### Tuning the Poisson's ratio of HfN (rock salt) by share of Hf replaced by Sc

The aim is to find the share of Hf replaced by Sc at which HfN (rock salt) has a Poisson's ratio of 0.1981 to within 0.0020. Each run is a PBEsol calculation in VASP. Runs are restricted to 0, 25, 50, 75 and 100 %, with no intermediate settings possible.

A first calculation at 50 % returns 0.2032. The result is above the target. A run at 100 % shows which way to move, giving 0.1913. A straight line through the last two runs reaches the target at about 71 %. The nearest available setting is 75 %, which gives 0.1921. The search ends without a match. The results at 50 % and 75 %, which are neighbours among the available settings, bracket 0.1981, yet both fall outside the tolerance. 50 % comes closest, at 0.2032. Linear interpolation puts the target near 61 %.

Below is a list of all runs, from first to last.

```json
[
  {"share replaced (%)": 50, "Poisson's ratio": 0.2032},
  {"share replaced (%)": 100, "Poisson's ratio": 0.1913},
  {"share replaced (%)": 75, "Poisson's ratio": 0.1921}
]
```